Task: which of 13 films with (11-20) faces has an ionisation energy of 5.1 eV, within 0.1 eV? We calculate the ionisation energy with HSE06 in VASP, one candidate at a time. Before these calculations, the structures were relaxed with a different method, PBEsol. For each candidate, the band gap is known from earlier work. Here are the values.

```
candidate	crystal structure	film	band gap (eV)
Zn2TeSe(11-20)	P3m1	8.3 Å	2.90
Mg2ZnCdO4(11-20)	P3m1	5.0 Å	3.29
BaNiO3(11-20)	P6_3mc	5.6 Å	3.04
ZnCdHgSe3(11-20)	P3m1	10.5 Å	1.87
Mg2Zn2TeSe3(11-20)	–	8 Å, Te at the surface	3.18
Al2AsP(11-20)	P3m1	11.8 Å	2.30
YScIn2N4(11-20)	–	7 Å, Y at the surface	2.15
Mg3Te2S(11-20)	P-3m1	10.0 Å	1.20
MgS2(11-20)	R-3m	3.9 Å	2.85
GaIn2As2P(11-20)	P3m1	6.2 Å	0.98
GaTlAsP(11-20)	R3m	4.1 Å	1.88
AsP(11-20)	–	9 Å, As at the surface	0.57
B3BiSbAs(11-20)	P3m1	3.7 Å	1.71
```

Earlier results for films with (11-20) faces show a pattern. Those with a larger band gap mostly have a higher ionisation energy. This guides our choice. We start with Mg2ZnCdO4(11-20). Its ionisation energy comes out as 6.6 eV. The value is above the target. So the next crystal should have a smaller band gap. Mg3Te2S(11-20) has 1.20 eV, and it gives 5.1 eV. Mg3Te2S(11-20) meets the target with 5.1 eV. We needed two runs in total.